### Selection from crystals that contain carbon on the basis of volume per atom

We require a crystal, from 8 crystals that contain carbon, whose volume per atom is 11.9 Å³ (tolerance 0.5 Å³). Each candidate is calculated in turn with VASP at the PBE level.

For guidance, the mean atomic mass of each candidate, already known, is tabulated below.

```
candidate,mean atomic mass (u)
Nb4C (F-43m),76.7
Yb2YC (P4/mmm),111.8
HfBeC2N (Pc),45.1
C3N2 (P-3m1),12.8
KC8 (P4/mmm),15.0
SiC7 (P3_1),14.0
Li2GaC6 (F-43m),17.3
Ti2C (Fd-3m),35.9
```

Among crystals that contain carbon, a higher mean atomic mass has generally gone with a larger volume per atom in earlier results, and the search is steered accordingly.

1. Starting with KC8, the volume per atom comes out at 8.5 Å³.
2. The value falls short of the target. We therefore moved to Ti2C, whose mean atomic mass is higher at 35.9 u, and obtained 13.4 Å³.
3. The value exceeds the target. We therefore moved to Li2GaC6, whose mean atomic mass is lower at 17.3 u, and obtained 12.1 Å³.

This crystal meets the requirement, and no further candidates need checking.